The task was to find which of 13 crystals of space group P3m1 had a Fermi velocity of 1.759 ×10⁵ m/s, within 0.200 ×10⁵ m/s. The Fermi velocity was calculated with PBEsol in FLEUR MaX-R8.1 for one candidate at a time. All crystals had first been relaxed with PBE, and these structures were then used for the calculations.

For all candidates, the mean atomic mass was already available, as shown in the table.

| candidate | mean atomic mass (u) |
|---|---|
| TiVC | 37 |
| TiAlMo | 57 |
| NiRhRu2 | 91 |
| TiMoC | 52 |
| FeCoNi | 58 |
| TiInAs2 | 78 |
| CoNiRu2 | 80 |
| PdPtPbSb | 158 |
| In2CO | 64 |
| PdPtSbI | 138 |
| TiAlIr | 89 |
| NbWC | 96 |
| CdAg2Sn | 112 |

Earlier results showed a trend for crystals of space group P3m1: those with a higher mean atomic mass mostly had a higher Fermi velocity. This guided which candidate was tried.

The search began with TiAlIr. Its Fermi velocity came out as 2.549 ×10⁵ m/s. Because the result was too high, the search turned to a lower mean atomic mass. TiInAs2, with a mean atomic mass of 78 u, gave 1.858 ×10⁵ m/s. This crystal was therefore the one sought, found after two runs.